What biaxial strain in its plane gives Ge2TeSe (single layer) the band gap we want?

We want the biaxial strain in its plane at which Ge2TeSe (single layer) has a band gap of 0.70 eV, to within 0.01 eV, and we find it with vdW-DF-cx calculations in SIESTA. Only -1.5, -0.75, 0, +0.75 and +1.5 % are available as settings for the runs.

We start at +0.75 % and get 0.88 eV.
That lies above the target. To see which way to go, a second run is made at +1.5 %, and it gives 0.94 eV.
The last two runs, joined by a straight line, reach the target at roughly -1.50 %. So the next run is at -1.5 %, the nearest setting available, giving 0.70 eV.
This is close enough to the target of 0.70 eV, and the search stops.